Picking a crystal by its density from crystals that contain tin

We search 11 crystals that contain tin for one with a density of 9.7 g/cm³, allowing 0.2 g/cm³ either way. Each candidate is calculated on its own, with PBEsol in the unnamed code. We already have the mean atomic mass for all candidates, as listed here:

| candidate | mean atomic mass (u) |
|---|---|
| Ti3Sn (Pmmn) | 66 |
| SnC7 (P3m1) | 25 |
| Al2Ga2SnO8 (C2/m) | 34 |
| GeSn2C (Pmn2_1) | 81 |
| Zr5Sn3 (P6_3/mcm) | 102 |
| CaGe2Sn2 (P-3m1) | 85 |
| Ti3Sn (P6_3/mmc) | 66 |
| MoSn2 (I4/mmm) | 111 |
| In2AuSn (P-6m2) | 136 |
| Na8Ti3SnO12 (C2) | 27 |
| Cu2AuPdSn2 (I4mm) | 111 |

For crystals that contain tin, a higher mean atomic mass mostly goes with a higher density, as earlier results show. That helps us decide which candidate to try.

We begin with CaGe2Sn2, and the result is 5.5 g/cm³. Too low. So we look for a higher mean atomic mass and choose In2AuSn, at 136 u. Its result is 9.5 g/cm³. We have found our crystal, so the search is finished.